### Finding a crystal with a wanted band gap among crystals that contain hydrogen

This part looks for a crystal among 10 crystals that contain hydrogen whose band gap is 2.26 eV, with a tolerance of 0.20 eV. Candidates are calculated one after the other with r2SCAN, using VASP. A separate method, PBEsol, was used to relax the crystal structures before these calculations were made. Each candidate's mean atomic mass is known in advance and appears in the table below.

```
candidate     structure  mean atomic mass (u)
V2SiSnH2           Pmm2                  41.8
KH2N                I-4                  13.8
KHS              Pmc2_1                  24.1
CaLiSiHO4          P2_1                  17.5
ZrH2             I4/mmm                  31.1
YGaTe2H2           Pmm2                  69.3
TiWH2O6              R3                  33.0
BaAlAgH6          F-43m                  30.9
CaHF       half-Heusler                  20.0
TiCuPbH6          F-43m                  36.1
```

For crystals that contain hydrogen, previous calculations suggest that a higher mean atomic mass usually goes together with a smaller value of the band gap. The search made use of this trend.

The search starts with KHS, which gives 3.47 eV. The value is too high. The next choice is therefore TiWH2O6, which has a higher mean atomic mass of 33.0 u, and its result is 2.24 eV. Since this lies within the tolerance, this crystal is the one being searched for.